# Target in-plane stress for CoRu (P3m1): search over biaxial strain in the (0001) plane

The biaxial strain in the (0001) plane is sought at which CoRu (P3m1) has an in-plane stress of 7.063 GPa, to within 0.900 GPa. The in-plane stress is calculated with MACE-MPA-0 using MACE. Runs can be performed at -2, -1, +1 and +2 %, and at no other setting.

The search starts at -1 %, with a result of -5.542 GPa. It is known that more stretching needs more tensile stress. As the value was too low, the search moved to +2 %, and the result was 9.628 GPa. Since the results at -1 % and +2 % bracket the target, a run is made at +1 %, which lies between them. It gives 5.023 GPa. The search ends without a match. The settings +1 % and +2 % are adjacent, and their results bracket the target of 7.063 GPa, yet both fall outside the tolerance. The closest result, 5.023 GPa, belongs to +1 %. A straight line between the two results meets the target at approximately +1.4 %.

All runs are collected in the following table in the order of execution.

```
strain (%),in-plane stress (GPa)
-1,-5.542
2,9.628
1,5.023
```